To find which of 8 crystals of space group P-4m2 that contain arsenic has a maximum zone-centre phonon frequency without LO shift of 653.56 cm⁻¹ within 10.00 cm⁻¹, we run PBE calculations in Quantum ESPRESSO, one candidate at a time.

From earlier calculations, we have the following values of mean nearest-neighbour distance for the candidates.

| candidate | mean nearest-neighbour distance (Å) |
|---|---|
| Al2BiAs | 2.59 |
| GaInAs2 | 2.55 |
| AlBAs2 | 2.24 |
| B2SbAs | 2.16 |
| GaAlAs2 | 2.48 |
| In2SbAs | 2.76 |
| In2AsN | 2.36 |
| In2AsP | 2.61 |

Earlier work on crystals of space group P-4m2 that contain arsenic suggests a helpful rule for them: where the mean nearest-neighbour distance is larger, the maximum zone-centre phonon frequency without LO shift is mostly lower. This guides the choice.

First up is Al2BiAs, which gives 316.16 cm⁻¹. That is too low, so we turn to a crystal with a smaller mean nearest-neighbour distance: B2SbAs, whose mean nearest-neighbour distance is 2.16 Å. It gives 657.36 cm⁻¹. That settles it: this is the crystal the search set out to find.